# Finding the share of Se replaced by N that gives ScSe (rock salt) a chosen bulk modulus

Our task is to find the share of Se replaced by N that brings the bulk modulus of ScSe (rock salt) to 157.5 GPa, within 6.0 GPa. Each trial is a calculation with PBEsol, run in VASP 6.6.1. Runs can only be made at 0, 25, 75 and 100 %.

At 100 %, the starting point, the value comes out as 212.8 GPa.

The first setting tried was the outermost one available. The value it produced was too high. Only one direction is left open. The next run uses 25 % and returns 106.7 GPa.

The last two runs define a straight line. It meets the target at about 61 %, so we take the nearest setting, 75 %. The result is 161.4 GPa.

This is within the tolerance of the target, so the search ends after three runs.